# Pressure required for a target lattice parameter b in CrMo3CN3 (Pm)

At which pressure does the lattice parameter b of CrMo3CN3 (Pm) reach 2.829 Å, within 0.001 Å? Calculations with SCAN in VASP 6.6.1 answer this. The available settings are limited to 0, 1.5, 3 and 6 GPa.

At 0 GPa, the first result is 2.837 Å. It is known that pressure usually shortens the lattice parameters. The value so far being too high, 1.5 GPa was chosen next and gave 2.832 Å. A linear estimate from the last two results puts the target near 2.4 GPa. The closest setting is 3 GPa, which gives 2.828 Å. The target of 2.829 Å is met within the tolerance, and the search is complete.